## Adjustment of the pressure to reach a chosen volume per atom for Al2GaInO6 (R3)

The aim here is to find the pressure at which Al2GaInO6 (R3) has a volume per atom of 9.503 Å³, within 0.020 Å³, using PBEsol calculations in VASP. Only the settings 0, 2.5, 5 and 7.5 GPa are available for runs in this workflow.

At 0 GPa, the initial run yields 9.819 Å³. Because pressure lowers the volume per atom and the current value is too high, the workflow selects 2.5 GPa as the next setting. It returns 9.704 Å³. The last two runs, joined by a straight line, point to about 6.9 GPa. Running at the nearest available setting, 7.5 GPa, gives 9.494 Å³. That is within the tolerance of the target value, and no further runs are needed.